Among 13 crystals that contain tantalum, one with a volume per atom of 16.183 Å³ within 0.300 Å³ is sought. MACE-MPA-0 calculations in MACE 0.3.16 treat one candidate at a time. Each candidate with its known mean atomic mass:

```
candidate   structure  mean atomic mass (u)
TaV         CsCl type                   116
TaNb3C4          Imm2                    63
HfTa        CsCl type                   180
Y2Ta2O9          C2/m                    53
Ta2SiGe          Pmm2                   116
TiTaVC            R3m                    73
ScTaIr6B        F-43m                   154
TaNb3C4          C2/m                    63
ScTaPb2Se6      Fm-3m                   111
Ti3TaSi8         Pmm2                    46
K2TaNbO6           Pm                    45
Ta3AsP2            Cm                   113
Ba2TaGaO6      P4/mmm                    62
```

Among crystals that contain tantalum, a higher mean atomic mass has mostly gone with a larger volume per atom in earlier results. The choice of the next candidate relies on this, within crystals that contain tantalum only.

The search begins with TaNb3C4 (C2/m), whose volume per atom comes out at 11.371 Å³.

Below target, so a higher mean atomic mass is needed. Ta3AsP2, at 113 u, gives 16.141 Å³.

This matches the target of 16.183 Å³ within the tolerance, so the crystal is the one looked for.